### Target band gap for Ga2InN3 (R3): search over strain along [0001] under uniaxial stress

This search targets a band gap of 0.77 eV, within 0.01 eV, for Ga2InN3 (R3), varying the strain along [0001] under uniaxial stress. All runs use WC in GPAW 26.7.0. Structural relaxation preceded these calculations and was carried out with r2SCAN. Calculations are available only at the following settings: -0.8, 0, +0.8 and +1.6 %.

Starting at 0 %, the calculation returns 0.83 eV. Being too high, and with the direction not yet known from one run, the result calls for a second run at +0.8 %. This gives 0.77 eV. This lies within the tolerance of the target value, and the search ends here.